**Data on TaC (rock salt): change in volume per atom versus pressure**

The aim here is to find the pressure at which the change in volume per atom of TaC (rock salt) reaches -2.67 % within 0.10 %, using PBEsol calculations in VASP. Runs are available at 2.5, 5, 7.5 and 10 GPa and at no other settings, which means the setting in question can only be one of these.

The initial run is made at 7.5 GPa and gives -2.06 %.

Since the value is too high and one run cannot indicate the direction, a second calculation is carried out at 5 GPa, with a result of -1.40 %.

Drawing a straight line through the two most recent points puts the target at roughly 9.8 GPa, and the run at 10 GPa, the nearest available setting, yields -2.70 %.

The result is within the tolerance of the target, which concludes the search.